Using PBE in ABINIT, we will search for the pressure at which the lattice parameter c of LiScF4 (R-3m) comes to 17.11 Å, allowing a deviation of 0.05 Å. Before you choose, check which settings are available. The calculations exist only for 0, 1.5, 3 and 6 GPa.

Our first try is at 0 GPa, and it gives 17.26 Å. So far the value is too high. Since pressure usually shortens the lattice parameters, the next setting should lie on the side this points to, so we try 3 GPa. It gives 16.80 Å. Using a straight line through the two latest results, the estimate is about 1.0 GPa. The closest setting we can use is 1.5 GPa, and it yields 17.02 Å. The search ends without a match. The target of 17.11 Å lies between the results for 0 GPa and 1.5 GPa, which are neighbouring settings, but neither result is within the tolerance. The closer one is 1.5 GPa, with 17.02 Å. A straight line between the two results reaches the target at about 0.9 GPa.

All of the runs discussed so far are collected in the following table, from first to last.

```
pressure (GPa)	c (Å)
0	17.26
3	16.80
1.5	17.02
```